## Matching a set shear modulus within a group of crystals that contain indium

This search covers 14 crystals that contain indium. The goal is a shear modulus of 20.3 GPa, within 3.0 GPa. Candidates are calculated one at a time with MACE-MPA-0 in MACE.

For each candidate, the mean nearest-neighbour distance is already known from previous calculations. The table collects them.

<table>
<tr><th>candidate</th><th>structure</th><th>mean nearest-neighbour distance (Å)</th></tr>
<tr><td>Al4GaIn2As6P</td><td>Cm</td><td>2.471</td></tr>
<tr><td>AlIn4N5</td><td>R-3m</td><td>2.277</td></tr>
<tr><td>In4SbAsP2</td><td>R3m</td><td>2.627</td></tr>
<tr><td>Al3InSb2As2</td><td>Amm2</td><td>2.574</td></tr>
<tr><td>AlGaInAs3</td><td>Cc</td><td>2.507</td></tr>
<tr><td>In3Au</td><td>Immm</td><td>2.974</td></tr>
<tr><td>AlInAs2</td><td>P-4m2</td><td>2.539</td></tr>
<tr><td>LiInPt2</td><td>P4/mmm</td><td>2.798</td></tr>
<tr><td>InBAsP</td><td>I2_12_12_1</td><td>2.208</td></tr>
<tr><td>Sc3AlGaInN6</td><td>Cm</td><td>2.166</td></tr>
<tr><td>Al2GaInP2N2</td><td>Pm</td><td>2.086</td></tr>
<tr><td>YScIn2N4</td><td>P2/m</td><td>2.328</td></tr>
<tr><td>In2PO5</td><td>P-1</td><td>1.785</td></tr>
<tr><td>Mg12In2CdAg</td><td>I4/mmm</td><td>3.100</td></tr>
</table>

Earlier data on crystals that contain indium help here. In these, the shear modulus is mostly lower where the mean nearest-neighbour distance is larger. This tells us which candidate to try.

We begin with Al2GaInP2N2, which gives 39.1 GPa.

This is too high. So we pick a crystal with a larger mean nearest-neighbour distance: AlIn4N5, with 2.277 Å. It gives 97.7 GPa.

The result for AlIn4N5 moved away from the target. This goes against the rule of thumb. So the mean nearest-neighbour distance is not all that counts. We continue the search. We are above the target. Next is Mg12In2CdAg, with a larger mean nearest-neighbour distance of 3.100 Å. Its result is 16.1 GPa.

A linear estimate from the last two results points to a mean nearest-neighbour distance near 3.058 Å. The closest remaining candidate is In3Au (2.974 Å). The result is 5.5 GPa.

Here the rule of thumb does not hold. The result for In3Au went the wrong way. The mean nearest-neighbour distance is not the only thing that counts. We try further candidates. We are below the target. Next is In4SbAsP2, with a smaller mean nearest-neighbour distance of 2.627 Å. Its result is 20.5 GPa.

With 20.5 GPa, In4SbAsP2 hits the target. The search ends after five runs.